We wish to determine the strain along [0001] under uniaxial stress for which MgZnO2 (P3m1) has a transverse strain of -0.5 %, allowing a tolerance of 0.1 %. Each trial is a calculation with PBE, carried out in VASP. Calculations are available only at the following settings: -1.6, -0.8, +0.8 and +1.6 %.

A first calculation at +0.8 % gives a value of -0.2 %. We know from physics that a crystal that is stretched in one direction usually shrinks across it. With the present value too high, the appropriate next setting is +1.6 %, and the calculation there gives -0.5 %. The result therefore meets the target within the tolerance. In total, two runs were needed.